This search looked among 14 crystals that contain selenium for one with a density of states near the Fermi level of 0.38 states/eV per atom, within 0.02 states/eV per atom. Candidates were calculated one after another using rev-vdW-DF2 in VASP 6.6.1. The table below lists the volume per atom of the candidates, taken from earlier calculations.

```
candidate           volume per atom (Å³)
TiVPtSe6 (P3m1)                     21.1
NbVSe4 (P-6m2)                      20.5
AlPSe3 (R-3)                        22.5
HfTaSe4 (P2/m)                      23.1
Ti3Te2Se2S2 (C2/m)                  23.2
TiPtTeSe3 (Pm)                      22.5
SiSeI2 (C2/m)                       31.3
ZrTaSnSe6 (P3m1)                    24.4
HfPtTe2Se2 (P2/m)                   25.2
NiSe (NiAs type)                    15.3
TiW2Se6 (R-3)                       20.7
VSnSe4 (P2/m)                       23.1
TaPtSe4 (P2/m)                      22.6
Cd2TeSe (C2/m)                      27.8
```

Earlier results for crystals that contain selenium showed that those with a larger volume per atom mostly had a lower density of states near the Fermi level. This guided the choice of candidates.

1. First, ZrTaSnSe6 was calculated, giving 0.31 states/eV per atom.
2. To raise the value, a smaller volume per atom was needed. TaPtSe4, with a volume per atom of 22.6 Å³, came next and gave 0.55 states/eV per atom.
3. The straight line through the two latest results met the target at a volume per atom of about 23.9 Å³, and Ti3Te2Se2S2, at 23.2 Å³, was the nearest candidate left. It gave 0.37 states/eV per atom.

The search ended here, since this crystal was the one being looked for.